# Finding a crystal with a chosen band gap among crystals of space group P3m1

We search 12 crystals of space group P3m1 for a band gap of 1.12 eV, within 0.10 eV. Each candidate needs its own calculation. These use B3PW91 in PySCF 2.15.1. These calculations start from structures relaxed with PBE.

The mean atomic mass is already known for each candidate. The table lists it.

```
candidate   mean atomic mass (u)
HgCdSe2                   117.74
Al3P2N                     26.15
Hg3Te2Se                  155.99
GaIn2P3                    65.38
Al2AsP                     39.96
InCuTe2                   108.39
Al2GaSb2As                 73.69
SiSnC2                     42.70
GaInP2                     61.62
In2AsP                     83.88
InSbSe2                    98.63
GaInN2                     53.14
```

For crystals of space group P3m1, earlier results link two properties. A higher mean atomic mass mostly comes with a smaller band gap. We pick candidates with this in mind. We start with Al3P2N. The result is 1.31 eV. The result is above the target. The next candidate should have a higher mean atomic mass. We take Al2AsP, whose mean atomic mass is 39.96 u. It gives 2.83 eV. Al2AsP did not behave as the rule of thumb predicts. Its result moved away from the target. The mean atomic mass is only a rough guide. We go on. We are above the target. Next is HgCdSe2, with a higher mean atomic mass of 117.74 u. Its result is 0.00 eV. A straight line through the last two results puts the target at a mean atomic mass of about 86.96 u. Of the remaining candidates, In2AsP comes nearest, with 83.88 u. It gives 0.80 eV. Draw a straight line through the last two points. It meets the target at a mean atomic mass of about 70.34 u. We take Al2GaSb2As, with 73.69 u, which gives 1.07 eV. The result is close enough to the target. This crystal is the answer.